So we have 14 crystals of space group Cmcm to pick from. Target longitudinal speed of sound: 7.3 km/s, tolerance 0.2 km/s. Calculations are r2SCAN in VASP, one crystal at a time.

We already know the mean nearest-neighbour distance of each candidate from earlier calculations. Here they are.

\begin{tabular}{lr}
\hline
candidate & mean nearest-neighbour distance (Å) \\
\hline
Si & 2.3404 \\
TiSi & 2.4649 \\
HfSi & 2.5554 \\
ThAl & 2.9103 \\
NbSi & 2.5017 \\
TiAl2O5 & 1.8498 \\
Zr2HfAlN & 2.3835 \\
ZrSi & 2.5900 \\
CdSO4 & 1.6065 \\
Si3C & 1.9341 \\
Al3SbAs2 & 2.6195 \\
K2PdAs2 & 2.8208 \\
ZrSi2 & 2.5705 \\
VSe & 2.6371 \\
\hline
\end{tabular}

In crystals of space group Cmcm, earlier results link the two the other way round. A larger mean nearest-neighbour distance mostly means a lower longitudinal speed of sound. We let that steer the choice.

1. We start with Al3SbAs2. Its longitudinal speed of sound comes out at 5.0 km/s.
2. Too low. So next we want a smaller mean nearest-neighbour distance. That's Si, at 2.3404 Å. It gives 8.5 km/s.
3. The straight line through the last two results hits the target near 2.4361 Å in mean nearest-neighbour distance. Of the crystals left, TiSi is nearest, with 2.4649 Å. It comes out at 8.1 km/s.
4. The value is too high, so we move to a larger mean nearest-neighbour distance. We take ZrSi2 (2.5705 Å) and get 7.3 km/s.

So this is the crystal we were looking for.